At which strain along [001] under uniaxial stress does the volume per atom of Bi4AsIO4 (C2/m) come to 19.676 Å³, within 0.010 Å³? This was determined from PBEsol calculations in the unnamed plane-wave code. Within this study, runs can be made at -1.5, -0.75, 0, +0.75 and +1.5 % and at no other setting.

Our initial setting of 0 % gives 19.535 Å³. At this stage the result was too low. It is known that stretching a crystal usually gives it more volume, so +0.75 % was chosen next, giving 19.603 Å³. From a straight line through the two most recent points, the target lies at roughly +1.56 %. At +1.5 %, the closest setting available, we obtain 19.670 Å³. No further settings were tried, as this value falls within the tolerance. The search thus required three runs.